I looked for the share of Y replaced by Lu at which the volume per atom of YPtSb (half-Heusler) reaches 22.18 Å³, within 0.04 Å³, by calculating it with LDA in GPAW. Only 0, 25, 50, 75 and 100 % can be used as settings.

A first run at 75 % results in 21.94 Å³. The value is too low. Since one run alone does not indicate the direction, I tried 100 % next and obtained 21.73 Å³.

A straight line through the last two runs reaches the target at about 46 %. The nearest available setting is 50 %, which gives 22.16 Å³. That is close enough to the target of 22.18 Å³, and no further runs were needed.